## Solution: choosing the pressure that gives MgZn2O3 (P-3m1) its wanted mean nearest-neighbour distance

Problem: at which pressure does the mean nearest-neighbour distance of MgZn2O3 (P-3m1) reach 2.0729 Å, within 0.0020 Å? Calculations with PET-MAD-S 1.6 in UPET 0.3.1 answer this. The setting must be one of 0, 3, 6, 9 and 12 GPa, as no other runs are possible.

At 0 GPa, the first run gives 2.1162 Å.

So far the result is too high, and pressure usually brings the atoms closer together. This points to 3 GPa as the next setting. It gives 2.1045 Å.

By a linear estimate from the last two runs, the target lies near 11.1 GPa. The closest setting available, 12 GPa, gives 2.0736 Å.

That result is close enough to the target of 2.0729 Å, and the search stops after three runs.